Finding the biaxial strain in the (001) plane at which BiIO (P4/nmm) reaches a target minimum direct gap

We want the biaxial strain in the (001) plane at which BiIO (P4/nmm) has a minimum direct gap of 1.883 eV. A tolerance of 0.020 eV is allowed. The runs use RPBE in Quantum ESPRESSO. The crystal structures were relaxed beforehand with PBE+D3(BJ). The available settings are -0.8, 0, +0.8 and +1.6 %. No other values can be run.

At 0 %, the first run gives 1.980 eV.

Too high. With one point the direction is unclear. A second run at -0.8 % gives 2.075 eV.

The linear estimate from the last two runs is about +0.82 %. We take +0.8 %, the closest available setting. The result is 1.883 eV.

This is within the tolerance. The search ends after three runs.